Which of these 9 crystals that contain tantalum has a maximum zone-centre phonon frequency without LO shift of 463 cm⁻¹, give or take 20 cm⁻¹? One candidate at a time, HSE06 calculations in the unnamed code answer that.

For each candidate, the volume per atom is available from earlier calculations:

| candidate | structure | volume per atom (Å³) |
|---|---|---|
| TaNb2W5 | I4/mmm | 16.4 |
| Ti2TaMo3 | P4/mmm | 15.9 |
| Ta2Ru | I4/mmm | 16.4 |
| Ba2TiTaO6 | Fm-3m | 13.1 |
| Ti2TaSi2 | P4/mbm | 15.1 |
| TaMo7 | P4/mmm | 15.7 |
| TaRuGe | P-6m2 | 15.1 |
| Ta6As5P | P-62m | 16.9 |
| LuTaO4 | Cmc2_1 | 13.1 |

Going by earlier results for crystals that contain tantalum, those with a larger volume per atom mostly have a lower maximum zone-centre phonon frequency without LO shift. This guides which one to try.

The first candidate is Ti2TaMo3, and its maximum zone-centre phonon frequency without LO shift comes out as 256 cm⁻¹.

The value falls short, so the choice falls on Ti2TaSi2, which has a smaller volume per atom of 15.1 Å³. It gives 468 cm⁻¹.

With that, the search is over, since this crystal meets the target within tolerance.